Among 12 crystals of three elements, I searched for one with a minimum direct gap of 0.986 eV, within 0.100 eV. The calculations used LDA in SIESTA, one candidate per run. The candidates and their known mean atomic mass:

| candidate | structure | mean atomic mass (u) |
|---|---|---|
| Ga5As4P | R3m | 67.93 |
| MgIBr | P3m1 | 77.04 |
| WMo3Te8 | P-6m2 | 124.37 |
| HfSiO4 | Cmmm | 45.10 |
| YAlO3 | R-3c | 32.78 |
| HfSnO4 | P-4m2 | 60.20 |
| AlGa2As3 | P3m1 | 65.20 |
| SrCaO2 | Pnma | 39.92 |
| Pb6TeSe5 | P-6m2 | 147.14 |
| PtSn2S6 | P-3m1 | 69.43 |
| Zn5HgS6 | Pm | 59.99 |
| Ga7As5P2 | R3m | 66.04 |

Earlier results tell us something about crystals of three elements. When the mean atomic mass is higher, the minimum direct gap is mostly smaller. I relied on that. The search began with YAlO3. That gives 5.122 eV. Too high, so I picked WMo3Te8, whose mean atomic mass is higher at 124.37 u. Its result is 1.007 eV. That matches the target of 0.986 eV. The search ends with this crystal, after two runs.